The question here is at which pressure the band gap of SnO (Cmc2_1) reaches 1.27 eV, to within 0.01 eV. We answer it with SCAN calculations in VASP. Before these calculations, the structures had been relaxed with another method, PBE+D3(BJ). Keep in mind that the search is limited to the settings 0, 0.5, 1 and 2 GPa, because runs can only be carried out at these.

A first run at 0 GPa returns 1.45 eV. We started at the edge of the range of settings. That result was too high, which left only the settings on one side as candidates. Of these, 1 GPa came next, with a result of 1.35 eV. The last two runs define a straight line, and it meets the target at about 1.80 GPa. Since 2 GPa is the nearest setting we can use, we run there and find 1.27 eV. The value is within the tolerance, which completes the search after three runs.